The aim was to find the biaxial strain in the (0001) plane that brings the minimum direct gap of Zr2SN2 (P-3m1) to 1.51 eV, within a tolerance of 0.01 eV, on the basis of PBEsol calculations carried out in Quantum ESPRESSO 7.5. Runs can be carried out only at -1, 0, +1 and +2 %, with no intermediate settings.

The search starts at 0 % with a result of 1.58 eV.

This is too high, and since a single run does not show which direction to take, a second run was made at −1 %, giving 1.65 eV.

A straight line through the last two runs reaches the target at about +1.0 %. The nearest available setting is +1 %, which gives 1.51 eV.

With this result inside the tolerance, the search stops, having taken three runs in total.